For AlInAs2 (P-4m2), the aim is to find the biaxial strain in the (001) plane at which the minimum direct gap comes to 0.641 eV within 0.006 eV. Calculations with PBEsol, carried out in GPAW, settle the matter. Runs are possible at no settings other than -1.2, 0, +1.2 and +2.4 %, so the question can be answered only to within the spacing of this set.

The search opens with a run at 0 %, which gives 0.657 eV. This is too high, and since a single run does not show which way to go, a second run is made at -1.2 %. It gives 0.680 eV.

The last two runs, joined by a straight line, suggest that the target is reached at about +0.8 %. We therefore take +1.2 %, the nearest setting, and obtain 0.627 eV. With 0 % and +1.2 % adjacent among the available settings and their results lying on opposite sides of 0.641 eV, no setting remains that could satisfy the tolerance. The nearest result, 0.627 eV, comes from +1.2 %. A linear estimate between the two suggests that the target would be met at about +0.6 %.